### Locating a prescribed mean nearest-neighbour distance within crystals with the wurtzite structure

Target: a mean nearest-neighbour distance of 2.529 Å, within 0.030 Å. Candidates: 10 crystals with the wurtzite structure. Method: PBE+D3 in SIESTA, one candidate per run.

The candidates and their known mean atomic masses:

```json
[
  {"candidate": "GaN", "mean atomic mass (u)": 42},
  {"candidate": "ZnTe", "mean atomic mass (u)": 96},
  {"candidate": "BeTe", "mean atomic mass (u)": 68},
  {"candidate": "CdS", "mean atomic mass (u)": 72},
  {"candidate": "CdTe", "mean atomic mass (u)": 120},
  {"candidate": "BP", "mean atomic mass (u)": 21},
  {"candidate": "InN", "mean atomic mass (u)": 64},
  {"candidate": "AlAs", "mean atomic mass (u)": 51},
  {"candidate": "ZnS", "mean atomic mass (u)": 49},
  {"candidate": "AlN", "mean atomic mass (u)": 20}
]
```

Earlier results for crystals with the wurtzite structure show that those with a higher mean atomic mass mostly have a larger mean nearest-neighbour distance. This guides the choice of candidates.

The search starts with AlN, which gives 1.897 Å. This is too low, so the next candidate has a higher mean atomic mass: BeTe, with 68 u. It gives 2.436 Å. Fitting a straight line to the last two points places the target near a mean atomic mass of 76 u. CdS, with 72 u, is nearest among those left and yields 2.542 Å. The crystal meets the criterion, so no further candidate is needed. Total: three runs.